Target: ionisation energy of 6.1 eV, within 0.1 eV, among 12 films with (010) faces. Method PBEsol+D3, program GPAW 26.7.0, one candidate per run. The crystal structures had been relaxed beforehand with PBEsol. The table below lists the band gap for each candidate, as obtained in earlier calculations.

\begin{tabular}{lrrr}
\hline
candidate & crystal structure & film & band gap (eV) \\
\hline
Na2ZnGeO4(010) & C222\_1 & 7.7 Å & 2.40 \\
Ge2SiN4(010) & P2\_1/m & 7.6 Å & 1.03 \\
AlGa2In3As3P3(010) & Cm & 18.3 Å & 0.79 \\
Al2BAs3(010) & – & 11 Å, As at the surface & 0.52 \\
ZnGeN2(010) & Pna2\_1 & 9.6 Å & 1.67 \\
SnSiO4(010) & P2\_1/c & 4.6 Å & 2.09 \\
MgCd3Se2S2(010) & Cm & 8.4 Å & 1.86 \\
MgGeAs2(010) & Pna2\_1 & 4.2 Å & 1.30 \\
SiGeO4(010) & Cmmm & 12.3 Å & 2.35 \\
Al2BAs2P(010) & – & 11 Å, P at the surface & 0.58 \\
AlGaInAs3(010) & Imm2 & 8.2 Å & 0.94 \\
Si2GeSnC2(010) & Cm & 6.9 Å & 0.24 \\
\hline
\end{tabular}

Among films with (010) faces, earlier results indicate that a larger band gap mostly goes with a higher ionisation energy. The choice of candidates was guided by this. The search begins with AlGaInAs3(010), which gives 5.0 eV. This is too low, so a crystal with a larger band gap is taken next: MgCd3Se2S2(010), with 1.86 eV. It gives 6.1 eV. This matches the target within the tolerance, and the search ends with this crystal.